We searched for the biaxial strain in the (001) plane that gave Mo2SiGe3 (Pm) a volume per atom of 16.101 Å³, within 0.030 Å³. The calculations used PET-OMat-S in UPET. The available settings were 0, +1, +2 and +3 %. No others could be used.

The first run was at +3 %. It gave 16.334 Å³.

So far the result was too high. It is known that stretching a crystal usually gives it more volume. That pointed to +1 % as the next setting. The run gave 15.867 Å³.

We drew a straight line through the last two results. It hit the target near +2.0 %. We ran the closest setting, +2 %, and got 16.098 Å³.

That met the tolerance. The search was over after three runs.